Among 9 crystals that contain gallium, we want one with a minimum direct gap of 0.91 eV, give or take 0.03 eV. The calculations use PBE+D3 in CP2K and treat one candidate per run.

Earlier calculations give the volume per atom of each candidate, listed in the table below.

```
candidate   structure  volume per atom (Å³)
Al3Ga4As6P      I-4m2                  23.0
Al2GaP3          P3m1                  20.6
AlGa2SbAs2         Cm                  25.4
Ga6AsP5          P3m1                  21.1
Ga4InN5         I-4m2                  12.5
GaIn2AsP2       I-4m2                  25.1
GaTe            P-6m2                  31.3
GaInS2         P6_3mc                  24.2
Al3GaSb4        I-42m                  29.9
```

Earlier results for crystals that contain gallium show that those with a larger volume per atom mostly have a smaller minimum direct gap. This guides which candidate to try next.

We start with Ga6AsP5, which gives 1.13 eV. That is too high, so the next candidate has a larger volume per atom: Al3Ga4As6P, with 23.0 Å³. It gives 0.92 eV. This is the crystal the search was looking for.